# A target elastic constant C11 among crystals of space group P-4m2

Among 15 crystals of space group P-4m2, the aim is to find one with an elastic constant C11 of 179.47 GPa, within 6.00 GPa. The elastic constant C11 is calculated with PET-OMat-S in UPET, one candidate at a time.

The volume per atom of every candidate is known from earlier calculations. The following table collects these values.

| candidate | volume per atom (Å³) |
|---|---|
| ZrHf2WO8 | 11.1 |
| Hf2SiGeS2 | 17.1 |
| MnCoNi3Pd3 | 12.9 |
| FeNi3CuPt3 | 13.0 |
| MnFeNi4Pd2 | 12.4 |
| Si11Sn | 21.5 |
| Ca2AgAuSb4 | 25.5 |
| V2AgSb3 | 19.8 |
| KLiSnN2 | 17.6 |
| Ti3V3Tl2C2 | 14.5 |
| Mg4TeSeS2 | 26.6 |
| AlInAs2 | 26.4 |
| Y2O3 | 15.9 |
| TiNbAl3Co3 | 13.7 |
| Zr4Hf2Ni3Pt3Ge6 | 18.4 |

In crystals of space group P-4m2, the elastic constant C11 and the volume per atom have mostly varied in opposite directions in earlier results. The search relies on this tendency when choosing candidates.

The calculation begins with AlInAs2 and yields 106.28 GPa. This result is too low. A crystal with a smaller volume per atom is taken next. This is Si11Sn, with a volume per atom of 21.5 Å³, and it gives 160.90 GPa. A linear estimate from the last two results places the target near a volume per atom of 19.8 Å³. The closest remaining candidate is V2AgSb3, at 19.8 Å³. Its result is 124.51 GPa. Contrary to the expected trend, V2AgSb3 takes the value further from the target. This shows that the volume per atom is not the only factor. The search continues. Since the result is too low, a candidate with a smaller volume per atom is chosen. Y2O3 has a volume per atom of 15.9 Å³ and gives 181.04 GPa. This crystal is therefore the one sought, and the search ends.